**Finding the biaxial strain in the (10-10) plane at which Mg2TiSiO6 (R3) reaches a wanted minimum direct gap**

We look for the biaxial strain in the (10-10) plane at which Mg2TiSiO6 (R3) has a minimum direct gap of 4.667 eV (to within 0.005 eV), using mBJ in VASP 6.6.1. All structures had been relaxed with r2SCAN before these calculations. Runs can be performed at -1.6, -0.8, 0, +0.8 and +1.6 %, but not at any intermediate setting.

A first run at -1.6 % gives 4.680 eV.

Starting from an extreme setting, the first result came out too high. This leaves the settings on one side only, and the next run, with -0.8 %, yields 4.667 eV.

The result falls within the tolerance, and no further runs are needed.